Which of 11 crystals that contain molybdenum has a Debye temperature of 583.7 K, to within 20.0 K? The Debye temperature is calculated with r2SCAN in VASP 6.6.1, one candidate at a time.

For each candidate the mean nearest-neighbour distance has been calculated before, and the values are listed in the table.

| candidate | structure | mean nearest-neighbour distance (Å) |
|---|---|---|
| VMo3 | Fm-3m | 2.6938 |
| BeMoO4 | F-43m | 1.6403 |
| Cd3Mo | Cu3Au type | 2.9810 |
| AlMo3 | Fm-3m | 2.7111 |
| MoB2 | P6/mmm | 1.9648 |
| MoP | WC type | 2.4532 |
| Hf3MoC4 | Pm-3m | 2.2786 |
| TaMo3C4 | Pm-3m | 2.1947 |
| MoC | WC type | 2.1957 |
| MoC | rock salt | 2.1808 |
| MoB2 | P6_3/mmc | 1.9485 |

In earlier results for crystals that contain molybdenum, those with a larger mean nearest-neighbour distance have mostly had a lower Debye temperature, so we choose candidates with this in mind.

1. For the first candidate, TaMo3C4, we obtain a Debye temperature of 642.8 K.
2. Since the value is too high, we choose Hf3MoC4, with a larger mean nearest-neighbour distance of 2.2786 Å, and obtain 587.9 K.

With this result we have found the crystal sought, and the search ends.